Using GPAW with r2SCAN+D3(BJ), we search for the strain along [11-20] under uniaxial stress at which the transverse strain of GaInSeS (R3m) comes to 0.43 % within 0.08 %. Runs can be carried out at -3, -1.5, +1.5 and +3 % but not in between or beyond these settings.

The search begins at +1.5 %, with a result of -0.39 %. It is well established that a crystal that is stretched in one direction usually shrinks across it. With the current value too low, the sensible next choice is -1.5 %, and it yields 0.38 %. With the result inside the tolerance around the target of 0.43 %, the search is complete.